Target electron affinity: a search among films with (100) faces

Which of the 8 films with (100) faces has an electron affinity of 2.4 eV, to within 0.2 eV? The electron affinity is calculated for one candidate at a time with rev-vdW-DF2 in VASP. The geometries used here were obtained from an earlier relaxation with PBE. For reference, the table below lists the band gap of every candidate, taken from earlier calculations.

| candidate | crystal structure | film | band gap (eV) |
|---|---|---|---|
| HfO2(100) | P4_2/nmc | 14.4 Å | 3.640 |
| NbCuO3(100) | C2/m | 10.2 Å | 1.389 |
| In2SbAs(100) | Pmn2_1 | 9.1 Å | 0.649 |
| TiO2(100) | C2/m | 17.6 Å | 2.680 |
| TiSnO4(100) | Cmmm | 10.0 Å | 0.926 |
| BaBrCl(100) | P4/nmm | 9.9 Å | 4.463 |
| SnSiO4(100) | Pmn2_1 | 9.0 Å | 0.277 |
| ZrHfO4(100) | Pmmn | 7.2 Å | 3.540 |

Among films with (100) faces, a larger band gap has mostly gone with a smaller electron affinity in earlier results. The search uses this to decide which candidate to try. For the first candidate, SnSiO4(100), the result is 6.3 eV. The result lies above the target. We therefore move to a larger band gap and try HfO2(100) (3.640 eV), which gives 2.4 eV. With this result inside the tolerance, the crystal sought has been found.